The aim is to establish, by r2SCAN calculations in the unnamed code, the share of Sb replaced by As at which the volume per atom of GaInSb2 (R3m) equals 25.532 Å³ to within 0.300 Å³. Only the settings 0, 16.7, 66.7, 83.3 and 100 % are available for calculation.

The first run, at 83.3 %, gives 26.566 Å³.

The result exceeds the target, but one run cannot show the trend. A second run at 100 % gives 25.608 Å³.

That lies within tolerance, and no further runs are needed.